For GeSnO4 (P2_1/c), the biaxial strain in the (001) plane is to be found at which the in-plane stress comes to 3.298 GPa, with a tolerance of 0.300 GPa. The runs are done with PBEsol in VASP 6.6.1. Only the settings -1, -0.5, +0.5 and +1 % can be used for the runs.

At +0.5 %, a value of 1.625 GPa is found in the first run.

It is known that more stretching needs more tensile stress. With the current value too low, the search was therefore moved to +1 %, which gave 3.155 GPa. The result lies close enough to the target, and no further runs are needed. In total, two runs were made.